Aim: find the biaxial strain in the (10-10) plane at which the mean nearest-neighbour distance of CdHgS2 (P3m1) reaches 2.5637 Å, within 0.0007 Å. Calculations with PET-MAD-S 1.6 in UPET 0.3.1 answer this. The choice of setting is limited to 0, +0.8, +1.6 and +2.4 %.

First run at 0 %. Result: 2.5544 Å.

The value is too low. We know that stretching a crystal usually moves its atoms apart. So we move to +1.6 %. The result is 2.5637 Å. The target 2.5637 Å is met within the tolerance. The search ends here.